## Finding the biaxial strain in the (100) plane that gives Ge2SnTe3 (Cm) the wanted volume per atom

The goal is to find the biaxial strain in the (100) plane at which the volume per atom for Ge2SnTe3 (Cm) comes to 29.96 Å³, within 0.08 Å³. I ran PBE calculations in CP2K at several settings. Runs are limited to -3, -2, -1 and 0 %, and no other settings are available.

Starting at 0 %, the result is 30.99 Å³. The current value is too high, and stretching a crystal usually gives it more volume. That makes -1 % the sensible next step. It gave 30.43 Å³.

Drawing a straight line through the last two results puts the target at roughly -1.8 %. The closest available setting, -2 %, gives 29.92 Å³. That sits within the tolerance of the target, so no further runs are needed. Total: three runs.